Which of 8 sheets that contain sulfur has an electron affinity of 5.324 eV, within 0.060 eV? We calculate the electron affinity one candidate at a time with PBEsol+D3 in SIESTA.

From earlier calculations, the band gap of every candidate is already known:

| candidate | form | band gap (eV) |
|---|---|---|
| GaS | single layer | 2.58 |
| In4Se3S | 2 layers | 1.17 |
| InS | 2 layers | 1.89 |
| SnS2 | single layer | 1.45 |
| Al2SeS | 3 layers | 1.42 |
| In3Se2S | single layer | 1.87 |
| As2S3 | single layer | 1.79 |
| Bi2S3 | single layer | 1.10 |

Guiding the search is a trend seen earlier in sheets that contain sulfur, whose members with a larger band gap mostly show a smaller electron affinity.

We start with SnS2, which gives 5.224 eV. Too low. Moving to a smaller band gap, we try Al2SeS (1.42 eV) and get 4.159 eV. Against expectation, Al2SeS took the value away from the target. Clearly more than band gap matters here, and the search goes on. With the result too low, we turn to Bi2S3, which has a smaller band gap (1.10 eV). Result: 5.290 eV. This crystal is the one sought, so the search ends after three runs.